# LiScS2 (R-3m): setting the volume per atom by biaxial strain in the (0001) plane

The task is to find the biaxial strain in the (0001) plane at which the volume per atom of LiScS2 (R-3m) reaches 16.6 Å³, within 0.1 Å³. We answer this with PBE+D3(BJ)-ATM calculations in the unnamed plane-wave code. You can pick from -3, -2, -1 and 0 %, and no other settings are possible for the runs.

Our starting point is 0 %, with a result of 17.1 Å³. It helps to remember that stretching a crystal usually gives it more volume. Our value is too high, so -1 % is the next setting on the right side, and it gives 16.9 Å³. Since the last step went the right way without reaching the target, we try -2 %, further on, which gives 16.6 Å³. This value is close enough to the target, and we stop after three runs.